Which of 11 crystals of two elements has a minimum optical phonon frequency of 78.9 cm⁻¹, give or take 3.0 cm⁻¹? To answer this, we calculate the minimum optical phonon frequency of one candidate after another, using PBEsol in the unnamed plane-wave code.

Earlier calculations already give the bulk modulus for each candidate, as listed in the following table.

```json
[
  {"candidate": "LuB2", "structure": "P6/mmm", "bulk modulus (GPa)": 187.5},
  {"candidate": "Na2Zn", "structure": "I4/mcm", "bulk modulus (GPa)": 17.7},
  {"candidate": "Ti5Ir3", "structure": "P4/mmm", "bulk modulus (GPa)": 205.2},
  {"candidate": "Mg3Sn", "structure": "P6_3/mmc", "bulk modulus (GPa)": 44.0},
  {"candidate": "AlAg7", "structure": "Fm-3m", "bulk modulus (GPa)": 119.6},
  {"candidate": "YSn3", "structure": "Cu3Au type", "bulk modulus (GPa)": 65.1},
  {"candidate": "SiGe", "structure": "wurtzite", "bulk modulus (GPa)": 81.1},
  {"candidate": "SiO2", "structure": "P4_12_12", "bulk modulus (GPa)": 13.3},
  {"candidate": "Sn3N4", "structure": "I-43d", "bulk modulus (GPa)": 76.7},
  {"candidate": "AgRu3", "structure": "P4/mmm", "bulk modulus (GPa)": 248.3},
  {"candidate": "Ru8W", "structure": "I4/mmm", "bulk modulus (GPa)": 339.2}
]
```

We can guide the search with a trend seen in earlier results for crystals of two elements: where the bulk modulus is higher, the minimum optical phonon frequency is mostly higher as well.

The first candidate is LuB2, and the calculation gives 362.9 cm⁻¹. Because the value is above the target, we look for a lower bulk modulus and take SiO2 (13.3 GPa). Its result is 36.6 cm⁻¹. From the last two results, a linear estimate gives a bulk modulus of roughly 35.9 GPa. Among the candidates left, Mg3Sn is nearest with 44.0 GPa. The result is 80.3 cm⁻¹. The search among the crystals is complete, since this one meets the target of 78.9 cm⁻¹.